The aim is to find, among 13 crystals that contain yttrium, one with a volume per atom of 18.20 Å³ to within 0.60 Å³. Each candidate was calculated in turn with MACE-MPA-0 in MACE 0.3.16.

Each candidate's mean atomic mass, already known, is given below.

\begin{tabular}{lrr}
\hline
candidate & structure & mean atomic mass (u) \\
\hline
CsYHgSe3 & Cmcm & 110 \\
La2YCu3O6 & C2/m & 54 \\
YNbSiGeO8 & I-4m2 & 34 \\
YFeBC & P4mm & 42 \\
YAl3Ni & Pnma & 46 \\
YNbSi4 & I4/mmm & 49 \\
YV2BiO8 & I-4 & 44 \\
YMn6GeSn5 & P-6m2 & 83 \\
Y2TaSbO8 & Cm & 51 \\
YGaInN3 & P3m1 & 53 \\
YGaN2 & R-3m & 47 \\
LuYBiAs & R3m & 137 \\
Y2AgAuO4 & P-6m2 & 68 \\
\hline
\end{tabular}

Earlier results for crystals that contain yttrium suggest that the volume per atom is mostly larger where the mean atomic mass is higher, and the search uses this as a guide.

The first candidate is YNbSiGeO8, with a volume per atom of 11.95 Å³. That is too low, so next is a crystal with a higher mean atomic mass: Y2AgAuO4, at 68 u. It gives 17.17 Å³. From the last two runs, a linear estimate points to a mean atomic mass of about 75 u. YMn6GeSn5, with 83 u, is closest among the rest and yields 17.85 Å³. This meets the target of 18.20 Å³, so it is the crystal in question.